Strain along [1-100] under uniaxial stress as a control on the minimum direct gap of MoS2 (P6_3/mmc)

I now ask what strain along [1-100] under uniaxial stress brings the minimum direct gap of MoS2 (P6_3/mmc) to 1.57 eV, allowing a tolerance of 0.01 eV. To find out, I carried out a series of PBE+D3(BJ) calculations in GPAW 26.7.0. Calculations are available only at the following settings: 0, +1, +2 and +3 %.

I started the search at 0 %, where the value comes out as 1.69 eV.

I began at one end of the range of settings, and the result there was too high. All remaining candidates lie on the opposite side, so the second run uses +2 %. It gives 1.60 eV.

The straight line through the previous two results meets the target near +2.7 %. I chose +3 % as the closest setting and obtained 1.55 eV.

I have to conclude that none of the available settings is within the tolerance. The results for the neighbours +2 % and +3 % bracket the target of 1.57 eV. Of these, +3 % comes closest, giving 1.55 eV. A straight line through the two results would meet the target at roughly +2.6 %.

I summarise the runs of this section in the table below, keeping the order in which they were done.

```
strain (%)  minimum direct gap (eV)
0                              1.69
2                              1.60
3                              1.55
```